The search covers 13 crystals with the Heusler structure, with a target shear modulus of 77.1 GPa and a tolerance of 3.0 GPa. The shear modulus of one candidate at a time is calculated with PET-OMat-S in UPET 0.3.1. Previously calculated values of mean nearest-neighbour distance are as follows.

| candidate | mean nearest-neighbour distance (Å) |
|---|---|
| MnRh2Sn | 2.7247 |
| Mn2FeSn | 2.6638 |
| Li2AgAu | 2.7251 |
| KLi2Sb | 3.1242 |
| TiCu2Ag | 2.6510 |
| ZnNi2Pb | 2.6819 |
| Li2TlAg | 2.8613 |
| AlCo2Ag | 2.5661 |
| LiAl2Rh | 2.6111 |
| AlCo2Mo | 2.5483 |
| Cr2CoRh | 2.5507 |
| AlGaCo2 | 2.4812 |
| Ti2AlMo | 2.7508 |

Among crystals with the Heusler structure, those with a larger mean nearest-neighbour distance have mostly had a lower shear modulus in earlier results, and the search uses this as a guide.

The calculation for KLi2Sb, chosen first, gives a shear modulus of 12.3 GPa.

With the result too low, the search turns to a smaller mean nearest-neighbour distance. ZnNi2Pb, with 2.6819 Å, gives 16.1 GPa.

The value lies below the target, so AlCo2Mo, whose mean nearest-neighbour distance is smaller at 2.5483 Å, is calculated next. It gives 43.9 GPa.

The result is too low. The next candidate, AlGaCo2, has a smaller mean nearest-neighbour distance (2.4812 Å) and gives 78.4 GPa.

The search ends here, since this crystal meets the target within the tolerance.